**A search over the biaxial strain in the (001) plane for a target volume per atom of AlGa2P3 (I-4m2)**

I ask at which biaxial strain in the (001) plane the volume per atom of AlGa2P3 (I-4m2) reaches 20.82 Å³, within 0.03 Å³, and answer this with PBEsol calculations in Quantum ESPRESSO 7.5. Only the settings 0, +1, +2 and +3 % could be computed, so the answer has to be chosen from among them.

The initial run at 0 % gives a value of 20.21 Å³. At this point my result was too low. It is known that stretching a crystal usually gives it more volume, so the next setting I chose was +1 %, and it yielded 20.42 Å³. A linear estimate from the last two points gives about +2.9 %. I therefore run at +3 %, the nearest available setting, and get 20.82 Å³. This matches the target of 20.82 Å³ within the tolerance, so I stopped the search after three runs.